At which biaxial strain in the (0001) plane does SiGe (P3m1) have a density of 3.89 g/cm³, within 0.01 g/cm³? To find out, we run Tersoff calculations in LAMMPS at several settings. Calculations are available only at -0.8, 0, +0.8 and +1.6 %, so the answer has to be chosen from among these settings.

We begin at 0 % and obtain 3.93 g/cm³.

We know that stretching a crystal usually lowers its density. With the value so far too high, this tells us to continue with +0.8 %, and that run yields 3.88 g/cm³. This is within the tolerance, so the search ends here after two runs.